Identifying, among crystals of space group C2/m, a crystal with a given band gap

To find which of 8 crystals of space group C2/m reaches a band gap of 5.1 eV to within 0.2 eV, candidates were calculated in turn using r2SCAN+D4 as implemented in the unnamed code. The atomic positions and cell shapes had been optimized beforehand with PBE+D3(BJ). Each candidate's mean atomic mass, which is known in advance, appears in the following table.

| candidate | mean atomic mass (u) |
|---|---|
| Sb2S3 | 67.9 |
| Bi2Sb2Te3Se3 | 128.1 |
| Sb2Se3 | 96.1 |
| Bi4Te3S3 | 131.5 |
| Bi2Sb4Te9 | 136.9 |
| As2Se3 | 77.4 |
| MgZnCl4 | 38.6 |
| CaMgCl4 | 34.4 |

For crystals of space group C2/m, earlier calculations indicate that the band gap is mostly smaller where the mean atomic mass is higher. The search made use of this.

A calculation for Bi2Sb2Te3Se3, the first candidate, yields 0.0 eV. This is too low, so a crystal with a lower mean atomic mass is taken next: MgZnCl4, with a mean atomic mass of 38.6 u. It gives 5.1 eV. Its result meets the target of 5.1 eV within the tolerance, which identifies it as the crystal sought.